### Reaching a set density in K2AuAs (Cmcm) by adjusting the biaxial strain in the (001) plane

Which biaxial strain in the (001) plane brings the density of K2AuAs (Cmcm) to 4.98 g/cm³, give or take 0.01 g/cm³? The answer comes from PET-MAD-S 1.6 calculations in UPET. The data set covers -2, -1, 0, +1 and +2 % and no intermediate settings.

At 0 %, the starting run gives 4.93 g/cm³. The value so far is too low. Since stretching a crystal usually lowers its density, the next run uses -2 %, which gives 5.03 g/cm³.

The last two runs, joined by a straight line, point to about -1.0 %. The nearest setting available is -1 %, and it gives 4.98 g/cm³. Since this lies within the tolerance of the target, no further runs are needed.